This search asks at which strain along [100] under uniaxial stress the volume per atom of GaCuSe2 (I-42d) reaches 21.516 Å³, within 0.009 Å³. PBEsol calculations in the unnamed code answer it. For this question, the data set offers runs at -1.6, -0.8, 0, +0.8 and +1.6 % and nowhere else.

A first run at -0.8 % returns 21.428 Å³. So far the result is too low. Because stretching a crystal usually gives it more volume, the next run uses 0 % and obtains 21.470 Å³. Drawing a straight line through the last two results, we expect the target at about +0.88 %. The run at +0.8 %, the nearest option, yields 21.513 Å³. The target, 21.516 Å³, is reached within the tolerance, and the search stops.

All runs mentioned above appear in the table below, from first to last.

\begin{tabular}{lr}
\hline
strain (\%) & volume per atom (Å³) \\
\hline
-0.8 & 21.428 \\
0 & 21.470 \\
0.8 & 21.513 \\
\hline
\end{tabular}